**Finding the biaxial strain in the (100) plane that gives NbAlO4 (Pnc2) a chosen mean nearest-neighbour distance**

For NbAlO4 (Pnc2), the question is which biaxial strain in the (100) plane gives a mean nearest-neighbour distance of 1.880 Å within 0.001 Å. It is answered with PBEsol calculations, run in the unnamed plane-wave code. The choice is limited to -2.25, -1.5, -0.75 and 0 %, since these are the only settings at which runs can be made.

A first run is made at 0 %. It gives 1.885 Å. It is known that stretching a crystal usually moves its atoms apart. As the value obtained so far is too high, the search moves to -1.5 %, and the result there is 1.875 Å. Drawing a straight line through the two latest points puts the target at roughly -0.75 %. At -0.75 %, the nearest available setting, the result is 1.880 Å. This is close enough to the target to fall within the tolerance, and the search finishes with three runs.